The task is to find the biaxial strain in the (010) plane at which Al2Ga2SbAs3 (Cm) has a band gap of 0.92 eV, to within 0.02 eV. The calculations use HSE06@PBE in GPAW 26.7.0. Before these calculations, the structures had been relaxed with PBE, which is not the method used for the values here. Keep in mind that runs are possible only at 0, +0.75, +1.5 and +2.25 %.

The first run, at 0 %, gives 1.20 eV.

With the first run at one end of the range giving too high a value, the search can only continue toward the other end. The next step is +0.75 %, which yields 1.06 eV.

Fitting a straight line through the last two results gives about +1.50 %. The next run is at +1.5 %, as close as we can get, and it gives 0.91 eV.

This is close enough to 0.92 eV, so the search is complete after three runs.